Our task is to find, among 11 crystals of three elements, a crystal whose Young's modulus equals 93 GPa within 5 GPa. Calculations with SevenNet-0 in SevenNet are carried out for one candidate at a time. The table below lists the mean nearest-neighbour distance of the candidates, as obtained in earlier calculations.

```json
[
  {"candidate": "GaIn3As4 (P-43m)", "mean nearest-neighbour distance (Å)": 2.5822},
  {"candidate": "FeNi2Pt (P2/m)", "mean nearest-neighbour distance (Å)": 2.5796},
  {"candidate": "Cu5PdSn2 (Pm)", "mean nearest-neighbour distance (Å)": 2.6634},
  {"candidate": "Ni3PtGe4 (Pmc2_1)", "mean nearest-neighbour distance (Å)": 2.4007},
  {"candidate": "GeSn5N8 (Pm)", "mean nearest-neighbour distance (Å)": 1.9990},
  {"candidate": "FeCoNi (P3m1)", "mean nearest-neighbour distance (Å)": 2.4473},
  {"candidate": "LiAgS (I4/mmm)", "mean nearest-neighbour distance (Å)": 2.4000},
  {"candidate": "Al3Ga2As5 (R3m)", "mean nearest-neighbour distance (Å)": 2.4793},
  {"candidate": "MgCdTe2 (P-4m2)", "mean nearest-neighbour distance (Å)": 2.8332},
  {"candidate": "Ni3Sn2Sb2 (C2/m)", "mean nearest-neighbour distance (Å)": 2.6214},
  {"candidate": "Al4SnO8 (C2/m)", "mean nearest-neighbour distance (Å)": 1.8375}
]
```

For crystals of three elements, earlier results indicate that the Young's modulus is mostly lower where the mean nearest-neighbour distance is larger. The choice of candidate is guided accordingly.

The first candidate is Ni3PtGe4. Its Young's modulus comes out as 86 GPa. The result falls short of the target. We therefore turn to LiAgS, whose mean nearest-neighbour distance is smaller at 2.4000 Å, and obtain 20 GPa. The result for LiAgS has moved away from the target, contrary to the rule of thumb. Evidently the mean nearest-neighbour distance is not all that determines the outcome. The search continues. Since the value is too low, the next candidate should have a smaller mean nearest-neighbour distance. We choose GeSn5N8 (1.9990 Å), which gives 94 GPa. This crystal is therefore the one sought, and the search ends here.